## Worked example: finding the shear strain between [100] and [010] at which Si11Ge (C2) reaches a chosen mean nearest-neighbour distance

In this exercise we ask at which shear strain between [100] and [010] the mean nearest-neighbour distance of Si11Ge (C2) reaches 2.340 Å, within 0.001 Å. We answer it with LDA calculations in VASP. For this exercise, a calculation can be done at 0, +0.75, +1.5 and +2.25 %, but not in between or beyond these values.

Run one is at +0.75 % and yields 2.343 Å. We are above the target and need a second point to find the direction. At +1.5 %, the result is 2.340 Å. This meets the target of 2.340 Å within the tolerance, which took two runs in all.